For KTi2BiO6 (Fm-3m), I searched for the pressure that brings the density to 6.128 g/cm³ ± 0.010 g/cm³. All runs used PBE in Quantum ESPRESSO. I can only run calculations at the following settings: 0, 2, 4, 6 and 8 GPa.

I started at 6 GPa and obtained 6.254 g/cm³. The last value was too high. Because pressure raises the density, I chose 2 GPa for the next run, and it gave 6.125 g/cm³. The result lies within the tolerance of the target, so no further runs are needed.